### Screening crystals that contain tungsten by elastic constant C33: a guide for beginners

Suppose we need a crystal with an elastic constant C33 of 218 GPa, within 10 GPa, and we have 9 crystals that contain tungsten to choose from. The elastic constant C33 is calculated with PET-OMat-S in UPET, one candidate at a time. Before we start, it helps to look at what earlier calculations tell us. The following table gives the formation energy for each candidate.

```
candidate  structure  formation energy (eV/atom)
WMoN2         P4/mmm                        0.02
W2SiC           R-3m                        0.10
ZrWSi           P3m1                        0.03
Cr2W3N5        P-6m2                       -0.36
TaW2N3        I4/mmm                       -0.34
RuW7           P-4m2                        0.16
AlWN2           P3m1                       -0.70
PtW2Si5       P4/mmm                        0.23
MnWSb2         P-3m1                        0.40
```

For crystals that contain tungsten, earlier results suggest that a higher formation energy usually goes together with a lower elastic constant C33. This gives us a useful hint about which candidate to try next.

Our first choice is Cr2W3N5. Its elastic constant C33 turns out to be 570 GPa.

Since the result is too high, the next candidate should have a higher formation energy. MnWSb2, at 0.40 eV/atom, gives 126 GPa.

Estimate by straight line: formation energy ≈ 0.24 eV/atom. Next PtW2Si5 (0.23 eV/atom): 225 GPa.

With this result we have found the crystal we were after, and no further calculations are needed. In total, the search for 218 GPa took three runs.